# Search for a target bulk modulus among crystals of three elements

Using PET-MAD-S 1.6+D3(BJ) in UPET 0.3.1, I went through 11 crystals of three elements one at a time to find one with a bulk modulus of 62.3 GPa, allowing 6.0 GPa.

The volume per atom of each candidate was already known from earlier calculations:

| candidate | volume per atom (Å³) |
|---|---|
| CaMoN2 (P6_3/mmc) | 11.1 |
| ZnCd2Te3 (Cm) | 32.2 |
| HfSnS4 (Imma) | 22.9 |
| ZnHgS2 (P-4m2) | 22.3 |
| GaIn2Se3 (P1) | 27.6 |
| PdPt3S8 (R-3m) | 18.9 |
| TiSn2S6 (C2/m) | 21.8 |
| ZnGeN2 (R3m) | 11.4 |
| HfTiS4 (I-4) | 26.2 |
| ZnSiN2 (P3m1) | 10.3 |
| ZrSeS (P2/m) | 24.2 |

Among crystals of three elements, earlier results showed volume per atom and bulk modulus mostly moving in opposite directions: a larger volume per atom usually meant a lower bulk modulus. This guided the choice.

1. First I calculated ZnSiN2. Its bulk modulus was 191.3 GPa.
2. Since the value was too high, I went for HfSnS4, with a larger volume per atom of 22.9 Å³. It came out at 45.9 GPa.
3. From a linear estimate based on the last two results, the target corresponded to a volume per atom of roughly 21.5 Å³. The closest remaining candidate was TiSn2S6, at 21.8 Å³, which gave 37.8 GPa.
4. The step to TiSn2S6 led away from the target, against expectation, so the volume per atom did not tell the whole story. The search continued. Since the value was too low, I went for PdPt3S8, with a smaller volume per atom of 18.9 Å³. It came out at 59.2 GPa.

Since that was close enough to 62.3 GPa, this crystal was the one sought.